Using MACE-MPA-0 in MACE, we searched for the biaxial strain in the (100) plane at which the mean nearest-neighbour distance of CrFeNiPt (Pmm2) equalled 2.537 Å within 0.002 Å. Only -0.75, 0, +0.75 and +1.5 % were open to calculation, so the answer had to be chosen from among these values.

The first run, at 0 %, gave 2.520 Å. At this stage the value was too low. It is known that stretching a crystal usually moves its atoms apart. The search therefore continued with +1.5 %, and the result was 2.549 Å. Drawing a straight line through the last two results, we estimated the target at about +0.88 %. We ran at +0.75 %, the nearest available setting, and obtained 2.536 Å. This was within the tolerance of the target, and the search ended after three runs.